For ZnO (single layer), we look for the biaxial strain in its plane at which the minimum direct gap comes to 3.208 eV, allowing 0.030 eV either way. We use LDA (VWN) in FLEUR MaX-R8.1 for each calculation. Keep in mind that the structures were first relaxed with PBEsol, and only then were the values calculated with another method. Only the settings 0, +0.75, +1.5 and +3 % can be used for the runs, so we have to pick from this list.

Our first run is at 0 %. It gives 3.494 eV. Here is what we know so far: the first run used the end of the range, and its value is too high. The remaining settings all lie on one side of it. Trying +0.75 % next, we get 3.358 eV.

Following a straight line through the last two runs, the target should be at about +1.58 %. So we try +1.5 %, the nearest available setting, and get 3.224 eV. That is close enough to the target of 3.208 eV, so the search stops here after three runs.